The question addressed here is what biaxial strain in the (0001) plane gives GaCuSb2Te5 (P3m1) a density of 6.920 g/cm³, allowing a deviation of 0.010 g/cm³. It is answered by calculations with PBE+D3(BJ) in GPAW. The available settings are limited to 0, +1.2, +2.4 and +3.6 %.

Starting at 0 %, the calculation returns 6.998 g/cm³. So far the value is too high. It is known that stretching a crystal usually lowers its density. The search therefore continues with +2.4 %, and the result is 6.853 g/cm³. A straight line through the last two runs reaches the target at about +1.3 %. The nearest available setting, +1.2 %, gives 6.923 g/cm³. This value meets the target within the tolerance, and the search is therefore complete.

The runs described above are listed below in the order in which they were carried out.

```
strain (%)	density (g/cm³)
0	6.998
2.4	6.853
1.2	6.923
```